The question is which of 11 crystals that contain aluminium has a minimum optical phonon frequency of 107.19 cm⁻¹, within 2.00 cm⁻¹. Candidates were calculated one after another with PET-OMAD-S using UPET 0.3.1. Values of the volume per atom, obtained in earlier calculations, are available for all candidates and are listed below.

| candidate | volume per atom (Å³) |
|---|---|
| Al2B2PN3 (Pmm2) | 9.538 |
| HfAlAu2 (Heusler) | 17.459 |
| AlGa5Sb6 (P3m1) | 28.616 |
| BaAl2 (P4/nmm) | 28.015 |
| AlAs (wurtzite) | 22.892 |
| AlWN (P4/nmm) | 12.097 |
| AlGaBiAs (Pmm2) | 27.041 |
| GaAlN2 (I-42d) | 10.926 |
| TiAlCuIr (F-43m) | 13.741 |
| Y6AlPbC2 (P4/mmm) | 22.788 |
| AlIn5As2P4 (Cm) | 25.366 |

Earlier results for crystals that contain aluminium show that those with a larger volume per atom mostly have a lower minimum optical phonon frequency. This relation was used to guide the choice of candidates. The first candidate is BaAl2, whose minimum optical phonon frequency was calculated as 79.67 cm⁻¹. This result is too low, so a candidate with a smaller volume per atom was taken next: AlAs, with a volume per atom of 22.892 Å³. It gave 63.18 cm⁻¹. The calculation for AlAs contradicted the rule of thumb by moving away from the target. Other factors besides the volume per atom are therefore involved, and the search was continued. A crystal with a smaller volume per atom was needed after this low value, and HfAlAu2, at 17.459 Å³, was calculated, giving 80.11 cm⁻¹. As the value fell short of the target, TiAlCuIr, whose volume per atom is smaller at 13.741 Å³, was calculated next and gave 107.07 cm⁻¹. The search was accordingly concluded, this crystal being the one that was looked for.